The question is which pressure brings the density of NbC (rock salt) to 7.69 g/cm³ within 0.01 g/cm³. It is answered by runs with MACE-MPA-0 in MACE 0.3.16. The available settings are limited to 0, 2.5, 5, 7.5 and 10 GPa.

The search begins at 0 GPa, which gives 7.64 g/cm³. So far the value is too low. It is known that pressure raises the density. This points to 5 GPa as the next setting. The result is 7.75 g/cm³. A straight line through the last two runs reaches the target near 2.3 GPa. The nearest available setting is 2.5 GPa, which gives 7.69 g/cm³. This is within the tolerance. The search ends.